Target for this search: a transverse speed of sound of 1.3 km/s, within 0.1 km/s, among 15 crystals of space group P3m1. Candidates are calculated in turn with r2SCAN in the unnamed plane-wave code.

Earlier calculations already provide volume per atom for all candidates, summarised in this table.

| candidate | volume per atom (Å³) |
|---|---|
| GaAlN2 | 10.9 |
| MgCd3Se2S2 | 26.4 |
| ZrAl2W3C2 | 14.0 |
| Al3AsP2 | 21.3 |
| HfTa2SiC4 | 13.5 |
| Cd4SeS3 | 26.2 |
| MgHfN2 | 12.4 |
| HfRuN | 13.4 |
| Al2GaBiAs2 | 25.8 |
| MgHgTeSe | 31.0 |
| In3AsP2 | 26.6 |
| AlGa2In3As6 | 25.6 |
| Al3CoAg | 15.2 |
| GeSnPb4 | 37.5 |
| AlCuAg | 14.8 |

For crystals of space group P3m1, earlier results indicate that transverse speed of sound mostly falls where volume per atom is larger. The search uses this to pick candidates.

Starting with AlGa2In3As6, the calculation gives 2.6 km/s. Too high. Next is GeSnPb4, whose volume per atom of 37.5 Å³ is larger, with a result of 1.4 km/s. Here the result is within the tolerance around the target 1.3 km/s, so this is the crystal sought.